The goal is the biaxial strain in the (0001) plane that brings the volume per atom of Si3Sn (P3m1) to 23.9 Å³, within 0.1 Å³. We calculate with PET-MAD-S 1.6 in UPET 0.3.1. For this question, the data set offers runs at -2, -1, 0, +1 and +2 % and nowhere else.

A first run at 0 % returns 23.6 Å³. So far the result is too low. Because stretching a crystal usually gives it more volume, the next run uses +2 % and obtains 24.3 Å³. Drawing a straight line through the last two results, we expect the target at about +0.9 %. The run at +1 %, the nearest option, yields 23.9 Å³. With this result inside the tolerance, the search is complete.